To find a net spin moment per atom of 0.334 μB, within 0.008 μB, among 12 films that contain vanadium, I ran r2SCAN calculations in the unnamed code for one candidate after another.

From earlier calculations, the mean nearest-neighbour distance is already available for all candidates:

```
candidate      crystal structure                     film  mean nearest-neighbour distance (Å)
VO2(101)                  rutile                    9.5 Å                                1.771
Mg4VO5(001)                 I4/m                    6.4 Å                                2.089
VTl2CS(11-20)              P-6m2                    3.5 Å                                2.290
HfVO4(010)                  Cmmm                    9.9 Å                                1.933
MgVO3(110)                  Cmcm                   14.0 Å                                1.793
TiVGe4(110)                 F222                    8.5 Å                                2.529
V2Mn2O7(010)                C2/m                    8.5 Å                                1.769
Nb2VWO8(010)                Cmm2                    6.8 Å                                1.929
NbVO4(110)                I4_1md                    9.4 Å                                1.899
Sr2VO4(001)               I4/mmm                   18.8 Å                                2.107
VPt3(111)             Cu3Au type                   11.3 Å                                2.676
V4SeO7(110)                    –  13 Å, Se at the surface                                1.916
```

For films that contain vanadium, previous results indicate that the mean nearest-neighbour distance and the net spin moment per atom tend to move in opposite directions: where the mean nearest-neighbour distance is larger, the net spin moment per atom is mostly smaller. This informs the order of candidates.

The first candidate is VTl2CS(11-20), with a calculated net spin moment per atom of 0.200 μB.

Too low, so Mg4VO5(001) was next, as its mean nearest-neighbour distance of 2.089 Å is smaller. The result was 0.300 μB.

Since the result is below the target, I chose a crystal with a smaller mean nearest-neighbour distance, namely HfVO4(010) (1.933 Å), which gave 0.167 μB.

Contrary to the expected trend, HfVO4(010) took the result further from the target. The mean nearest-neighbour distance alone does not decide the outcome. Since the result is below the target, I chose a crystal with a smaller mean nearest-neighbour distance, namely V2Mn2O7(010) (1.769 Å), which gave 0.909 μB.

A linear estimate from the last two points places the target near a mean nearest-neighbour distance of 1.896 Å. The closest remaining candidate is NbVO4(110), at 1.899 Å, which yielded 0.333 μB.

With this result, the crystal sought has been found, after five runs.